We search for the biaxial strain in the plane normal to [001] that brings the volume per atom of Sn (I4_1/amd) to 28.78 Å³. The tolerance is 0.09 Å³. All runs use PBE in the unnamed plane-wave code. Runs are possible only at -4.86, -1.82, -0.45, 0 and +1.04 %.

We start at 0 %. The result is 28.44 Å³. So far the result is too low. Since stretching a crystal usually gives it more volume, the next run uses +1.04 %. The result is 28.79 Å³. This result meets the target. The search stops after two runs.